Calculations with GFN1-xTB, run in tblite 0.8.0, are used here to find the biaxial strain in the (0001) plane that brings the mean nearest-neighbour distance of Si4SnC5 (R3m) to 1.923 Å within 0.001 Å. The search is confined to -1.5, 0, +1.5 and +3 %, as these are the only settings at which runs can be made.

The first run, at 0 %, gives 1.935 Å. It is well established that stretching a crystal usually moves its atoms apart. Given that the current value is too high, -1.5 % is the natural next choice, and it yields 1.923 Å. That is within the tolerance, so the search ends after two runs.